Objective: identify which of 9 crystals of three elements has a maximum zone-centre phonon frequency without LO shift of 431.6 cm⁻¹, within 10.0 cm⁻¹. The maximum zone-centre phonon frequency without LO shift is calculated with PET-OMat-S in UPET 0.3.1, one candidate at a time. For each candidate, bulk modulus is already available from earlier calculations:

| candidate | bulk modulus (GPa) |
|---|---|
| HfCoSi (half-Heusler) | 144.1 |
| WMo5N6 (C2/m) | 347.8 |
| HfTa2N3 (P-3m1) | 287.5 |
| Al3InNi4 (Im-3m) | 148.0 |
| TaAlGa2 (I-4m2) | 133.0 |
| Si2Ge7Sn (R3m) | 57.1 |
| RuWN (P4/nmm) | 325.0 |
| CoRuB (Fmmm) | 258.5 |
| IrRu3Si4 (Pm) | 219.2 |

Within crystals of three elements, earlier results link a higher bulk modulus to a higher maximum zone-centre phonon frequency without LO shift in most cases. The selection relies on this. First run: CoRuB, giving 518.6 cm⁻¹. To bring the value down, a crystal with a lower bulk modulus is taken: IrRu3Si4, at 219.2 GPa. Its result is 427.4 cm⁻¹. This crystal is the one sought. The search is complete.